The question was which of 11 crystals that contain zirconium would reach a shear modulus of 32.1 GPa, to within 5.0 GPa. To answer it, the shear modulus was calculated for one candidate after another with PET-OMAD-S, using UPET 0.3.1.

From earlier calculations, the volume per atom of every candidate was already known. These values are listed below.

| candidate | structure | volume per atom (Å³) |
|---|---|---|
| ZrHfTi2Si4 | Pmmm | 15.72 |
| ZrHf3Ti2N6 | Pm | 10.79 |
| Zr3Sn | Pm-3n | 21.48 |
| ZrNbN2 | P-3m1 | 11.11 |
| Zr3Hf | Imm2 | 22.26 |
| ZrS | WC type | 17.26 |
| ZrNb3Mo2N6 | P3m1 | 10.58 |
| ZrPdGe | half-Heusler | 18.83 |
| Zr2TiN3 | Immm | 11.02 |
| ZrTa4C5 | R-3m | 11.24 |
| ZrHf2Si3N8 | P1 | 11.59 |

Since earlier results for crystals that contain zirconium mostly paired a larger volume per atom with a lower shear modulus, this was used to decide which candidate to try. The first candidate was Zr2TiN3, with a calculated shear modulus of 131.6 GPa. Because the result was too high, the search turned to a larger volume per atom. ZrPdGe, with a volume per atom of 18.83 Å³, gave 44.9 GPa. The value was too high. The next candidate therefore had a larger volume per atom: Zr3Sn, with 21.48 Å³, which gave 32.6 GPa. This was the crystal that was being looked for, so the search ended.